The aim is to find the strain along [001] under uniaxial stress at which the volume per atom of TiGa5Co (P4/mmm) reaches 15.274 Å³, within 0.010 Å³. Calculations with rev-vdW-DF2 in CP2K are used to answer this. Calculations are available only at the settings -2, -1, 0, +1 and +2 %.

The initial run is made at 0 % and gives 15.325 Å³. The value so far is too high. Since stretching a crystal usually gives it more volume, the next run used −2 %, which gave 15.221 Å³. A straight line fitted to the previous two runs crosses the target at about −1.0 %. The next calculation uses the closest available setting, −1 %, and yields 15.270 Å³. The result falls within the tolerance, which ends the search after three runs.